Question for this entry: at which pressure does the mean nearest-neighbour distance of Ni3Ge (Cu3Au type) come to 2.465 Å (within 0.001 Å)? I answer it with PBEsol runs in VASP. Runs are possible at 0, 2, 4, 6 and 8 GPa and at no other setting.

Starting at 6 GPa, I get 2.472 Å.

So far the result is too high. I know that pressure usually brings the atoms closer together, so the next setting to try was 8 GPa. It gave 2.465 Å.

This is within tolerance, so the search ends after two runs.